My aim was to find a crystal among 14 crystals of three elements with a volume per atom of 23.576 Å³, allowing a deviation of 0.600 Å³. Each candidate was calculated separately with PBE in CP2K.

Since the mean atomic mass was already available for all candidates, I collected it in this table.

| candidate | mean atomic mass (u) |
|---|---|
| LaTaO4 (I-4m2) | 64.0 |
| ScAlO3 (R32) | 24.0 |
| ZrHf4O10 (C2/m) | 64.3 |
| InAlN2 (P4/mmm) | 42.5 |
| AlGa4As5 (I-4m2) | 68.0 |
| As2Te2O (P4/nmm) | 84.2 |
| Ga7CCl12 (R-3) | 46.3 |
| La3YO6 (Cm) | 60.2 |
| GaIn2P3 (P3m1) | 65.4 |
| ZrGe3O8 (P2/m) | 36.4 |
| AlCuSe2 (I-42d) | 62.1 |
| In3SbAs2 (Imm2) | 102.7 |
| Ni3Sn2Bi2 (Cm) | 118.8 |
| SiGeO4 (P-42_1m) | 27.5 |

Earlier results for crystals of three elements show that those with a higher mean atomic mass mostly have a larger volume per atom. I used this to guide my choice. My first calculation was for ZrGe3O8, with a result of 10.694 Å³. This was too low, so I chose a crystal with a higher mean atomic mass next: As2Te2O, whose mean atomic mass is 84.2 u. It gave 23.530 Å³. That meets the target of 23.576 Å³ within the tolerance, so this is the crystal I wanted, found after two runs.